Task: among 11 crystals that contain germanium, find one with a band gap of 6.208 eV, within 0.200 eV. Method: HSE06@PBE. Program: GPAW. One candidate per run. Before these calculations, the structures had been relaxed with r2SCAN. For every candidate, the mean atomic mass is known in advance. It is listed below.

```
candidate               mean atomic mass (u)
RbGeI3 (R3m)                           107.8
Cs2GeSnBr2Cl4 (I4/mmm)                  75.9
GeO2 (P6_422)                           34.9
ZnGePbSe4 (I-4)                         94.4
Ge4SnTe5 (Cm)                          104.7
SiGeO4 (Ima2)                           27.5
Si3Ge2Sn (P3m1)                         58.0
Ge3N4 (I-43d)                           39.1
Si3Ge3N8 (Cc)                           29.6
Hf2GeO6 (C222)                          58.4
SiGeSn2O8 (I-4)                         38.8
```

The choice uses a trend seen before in crystals that contain germanium. Crystals of this kind with a higher mean atomic mass mostly have a smaller band gap.

1. The first candidate, SiGeSn2O8, gives 3.458 eV.
2. The last result is too low, so the search moves to a lower mean atomic mass. SiGeO4 (27.5 u) gives 6.142 eV.

This is the crystal we were looking for. No further candidate is needed.